**Exercise: the biaxial strain in the (001) plane that gives ReMo3Se4S4 (Pm) a chosen strain normal to the plane**

At what biaxial strain in the (001) plane is the strain normal to the plane of ReMo3Se4S4 (Pm) equal to -0.54 %, within 0.10 %? We answer with PBE+D3(BJ) runs in VASP. The search is restricted to -2.4, -1.2, +1.2 and +2.4 %, since no other settings can be run.

At +2.4 %, the first run gives -1.16 %. With the value too low and given that a crystal that is stretched in a plane usually gets thinner across it, the search moves to -1.2 %. Result: 0.62 %. A linear estimate gives about +1.1 %. The nearest setting that can be run is +1.2 %. It gives -0.57 %. This matches -0.54 % within the tolerance, which ends the search.